We determine the pressure at which the electronic permittivity of K5ICl4 (R-3m) reaches 2.713 to within 0.020, using PBEsol calculations in VASP 6.6.1. The search is restricted to the discrete settings 0, 1, 2 and 4 GPa.

The search begins at 2 GPa, where the value is 2.658. With the result too low and only one point available, the trend cannot be inferred, so we also calculate at 4 GPa, obtaining 2.751. No admissible setting is found: 2 GPa and 4 GPa are neighbouring settings whose results bracket 2.713, but neither lies within the tolerance. The nearest result, 2.751, is obtained with 4 GPa, and a straight line between the two results reaches the target at about 3.2 GPa.